For CoNi3SiGe (P3m1), we search for the pressure that gives a lattice parameter c of 4.900 Å, with a tolerance of 0.004 Å. The calculations use PBEsol in VASP 6.6.1. The available settings are 0, 3, 6 and 9 GPa. Nothing in between can be computed.

The first run, at 3 GPa, gives 4.947 Å. We know that pressure usually shortens the lattice parameters. With the current value too high, that points towards 9 GPa, and the run there gives 4.899 Å. That falls within the tolerance, so the search is finished. Between the runs, an interpolation puts exactly 4.900 Å at roughly 8.87 GPa.